### Finding the biaxial strain in the (001) plane that gives TiRu (CsCl type) a chosen volume per atom

At which biaxial strain in the (001) plane does the volume per atom of TiRu (CsCl type) reach 14.66 Å³, within 0.01 Å³? This is answered by calculations with MACE-MPA-0 in MACE. Calculations are available only at the following settings: -0.5, 0, +0.5 and +1 %.

Starting at 0 %, the result is 14.56 Å³. Because stretching a crystal usually gives it more volume, a result that is too low tells us which side to search next. The protocol takes +0.5 % and obtains 14.66 Å³. With this the target of 14.66 Å³ is met within the tolerance, and the search is complete.